Goal: among 9 films with (010) faces that contain sulfur, find one whose ionisation energy is 6.40 eV within 0.07 eV. Calculations use PBEsol in VASP 6.6.1, one crystal at a time. We already have the band gap of every candidate from earlier calculations. The table shows them.

| candidate | crystal structure | film | band gap (eV) |
|---|---|---|---|
| PbSnS2(010) | Amm2 | 6.1 Å | 0.7 |
| BiSI(010) | Pnma | 4.2 Å | 2.3 |
| La3B3S2O7(010) | – | 8 Å, S at the surface | 2.0 |
| Zn5TeSe2S2(010) | Imm2 | 4.0 Å | 1.9 |
| Ge5Te4S(010) | Cm | 6.1 Å | 0.4 |
| Zn2CdHgS4(010) | Cm | 9.9 Å | 1.6 |
| GaInS3(010) | Cc | 6.7 Å | 1.7 |
| Ca2ZrSnS6(010) | P2_1/c | 3.5 Å | 1.0 |
| CdSbS2Br(010) | C2/m | 7.8 Å | 1.8 |

In films with (010) faces that contain sulfur, a higher ionisation energy mostly goes with a larger band gap, according to earlier results. This guides the search. For Ca2ZrSnS6(010), the first candidate, the ionisation energy is 5.40 eV. This is too low, so we pick a crystal with a larger band gap: La3B3S2O7(010), at 2.0 eV. It gives 5.37 eV. La3B3S2O7(010) goes the wrong way, against the rule of thumb. The band gap alone does not decide the result. Since the result is too low, the next candidate has a larger band gap: BiSI(010), at 2.3 eV, giving 6.44 eV. That is the crystal we were after. The search ends.